This search varies the biaxial strain in the (0001) plane for AlAgS2 (P6_3/mmc) until its birefringence comes within 0.0010 of 0.2552. Each run uses LDA in VASP 6.6.1. Structure relaxation precedes these calculations and uses r2SCAN. Runs are possible only at 0, +1, +2 and +3 %.

At 0 %, the first result is 0.2750. The opening run takes an extreme setting. Its value comes out too high, so only the settings on one side stay in play. Next is +1 %, which gives 0.2694. A straight line through the last two runs reaches the target near +3.5 %. The nearest available setting is +3 %, which gives 0.2557. This meets the target of 0.2552 within the tolerance, and the search stops.